**Substitution energy across sulfur-doped crystals that contain nitrogen: search for a target value**

The task was to identify, among 14 sulfur-doped crystals that contain nitrogen, a crystal with a substitution energy of -0.574 eV ± 0.100 eV. I calculated candidates one by one using MACE-MPA-0+D3(BJ) in MACE.

For each candidate, the distance to the site's neighbours from earlier calculations is as follows.

```
candidate,crystal structure,defect,mean distance to neighbours (Å)
Sc3AlN4,I4/mmm,"S-doped, cell of 32 atoms",2.370
GaInN2,P3m1,"S-doped, +1% biaxial strain in the (0001) plane, cell of 36 atoms",2.399
Si3Ge3N8,C2,"S-doped, cell of 28 atoms",2.173
ZrCdN2,R-3m,"S-doped, cell of 28 atoms",2.616
YScAlN3,P3m1,"S-doped, cell of 24 atoms",2.459
Al2GaN3,I4/mmm,"S-doped, cell of 30 atoms",2.260
YSc2N3,P2/m,"S-doped, cell of 24 atoms",2.474
Sc5InN6,P2/m,"S-doped, cell of 24 atoms",2.412
YScAl2N4,R-3m,"S-doped, cell of 32 atoms",2.403
YAl3N4,P3m1,"S-doped, cell of 32 atoms",2.270
GaIn2N3,P6_3mc,"S-doped, cell of 36 atoms",2.438
Si2GeN4,P2_1/m,"S-doped, cell of 28 atoms",2.142
Sc2InN3,P-3m1,"S-doped, cell of 24 atoms",2.452
SiGe5N8,Pm,"S-doped, cell of 28 atoms",2.193
```

I guide the choice by a trend seen in earlier results for sulfur-doped crystals that contain nitrogen: those with a larger distance to the site's neighbours mostly have a lower substitution energy.

1. I began with S-doped Al2GaN3, whose substitution energy I calculated as 2.788 eV.
2. The result is above the target. Next came S-doped ZrCdN2, with a larger distance to the site's neighbours of 2.616 Å, which gave -0.506 eV.

With this result inside the tolerance, I have found the crystal, after two runs.